The question here is which of 14 crystals that contain scandium has a mean nearest-neighbour distance of 2.69 Å to within 0.05 Å. We calculate the mean nearest-neighbour distance candidate by candidate with PBE+D3(BJ), using VASP 6.6.1. The mean atomic mass is already known for every candidate and is listed below.

<table>
<tr><th>candidate</th><th>mean atomic mass (u)</th></tr>
<tr><td>ScSb3Te4Se2 (R3m)</td><td>108</td></tr>
<tr><td>ScNbSe2S2 (P3m1)</td><td>60</td></tr>
<tr><td>ScCuBr2F2 (P4mm)</td><td>51</td></tr>
<tr><td>ScBN2 (R3)</td><td>21</td></tr>
<tr><td>Sc2Bi2AsCl (P3m1)</td><td>103</td></tr>
<tr><td>ScBP2 (P-3m1)</td><td>29</td></tr>
<tr><td>Sc2SbAsTe2Se4 (Pm)</td><td>86</td></tr>
<tr><td>CaScH2N (P-6m2)</td><td>20</td></tr>
<tr><td>ScB7N8 (Cm)</td><td>15</td></tr>
<tr><td>Sc4Te5Se (Cm)</td><td>90</td></tr>
<tr><td>ScTaBi2Cl2 (P2/m)</td><td>119</td></tr>
<tr><td>ScB2Sb3 (P-6m2)</td><td>72</td></tr>
<tr><td>ScVTe10 (Amm2)</td><td>114</td></tr>
<tr><td>ScAlO3 (R3m)</td><td>24</td></tr>
</table>

Earlier work on crystals that contain scandium shows that their mean atomic mass and mean nearest-neighbour distance mostly rise together: a higher mean atomic mass tends to mean a larger mean nearest-neighbour distance. This informs our choice. First in line is ScB7N8. Its mean nearest-neighbour distance is 1.48 Å. Being below the target, this calls for a candidate with a higher mean atomic mass. ScVTe10, at 114 u, gives 2.83 Å. Following a straight line through the previous two results, the target lies at a mean atomic mass of about 104 u. We therefore take Sc2Bi2AsCl, whose mean atomic mass of 103 u is closest among the rest, and obtain 2.89 Å. Contrary to the rule of thumb, Sc2Bi2AsCl takes us further from the target. The mean atomic mass evidently does not decide everything, and the search goes on. To bring the result down, we pick a crystal with a lower mean atomic mass, namely Sc2SbAsTe2Se4 (86 u), and obtain 2.72 Å. This meets the target of 2.69 Å within the tolerance, so the search ends with this crystal.